Here, PBE0@PBE calculations in GPAW locate the number of layers that gives PbO (P4/nmm) a minimum direct gap of 3.694 eV to within 0.040 eV. The crystal structures come from an earlier relaxation with a different method, rev-vdW-DF2. Runs are possible at 1, 2, 3 and 5 layers only.

At 1 layer, the first calculation gives 4.339 eV.

The first result, from a setting at the end of the range, lies above the target. The remaining settings all lie on one side, and the search picks 3 layers from them. This run returns 3.717 eV.

This result is close enough to 3.694 eV, and the search ends after two runs.